**Finding the biaxial strain in the (0001) plane at which Al2SbAs (P3m1) reaches a target minimum direct gap**

Using GPAW 26.7.0 with HSE06@PBE, we search for the biaxial strain in the (0001) plane that gives Al2SbAs (P3m1) a minimum direct gap of 0.993 eV, accepting any result within 0.020 eV of this value. The structures used here were not relaxed in the present calculations but had previously been relaxed with PBEsol. Runs are available at -2, -1, 0, +1 and +2 % and at no other setting.

At −2 %, the starting point of the search, the result is 1.060 eV. The extreme setting used in the first run produced a value that was too high, which leaves only one side of the range open. The run with −1 % follows and gives 1.001 eV. Since this falls inside the tolerance, the search ends, after two runs in total.